Among 10 crystals of space group R-3c, we look for one with a minimum direct gap of 1.6 eV, within 0.1 eV, calculating each candidate separately with PBE in SIESTA 5.4.2. Structural relaxation was done beforehand, with r2SCAN.

The known values of the mean atomic mass for all candidates are as follows.

| candidate | mean atomic mass (u) |
|---|---|
| CaCO3 | 20 |
| ScInO3 | 42 |
| LuInO3 | 68 |
| Al2O3 | 20 |
| Sc2O3 | 28 |
| LaGaO3 | 51 |
| GaInO3 | 47 |
| AlInO3 | 38 |
| LaAlO3 | 43 |
| LaYO3 | 55 |

Earlier results for crystals of space group R-3c show that those with a higher mean atomic mass mostly have a smaller minimum direct gap. This guides the choice of candidates.

For Sc2O3, the first candidate, the calculated minimum direct gap is 4.3 eV. Too high. A higher mean atomic mass should help, so LaYO3 (55 u) comes next and yields 4.3 eV. Since the value is too high, we turn to LuInO3, with a higher mean atomic mass of 68 u. The result is 1.5 eV. This crystal meets the target within the tolerance, which ends the search after three runs.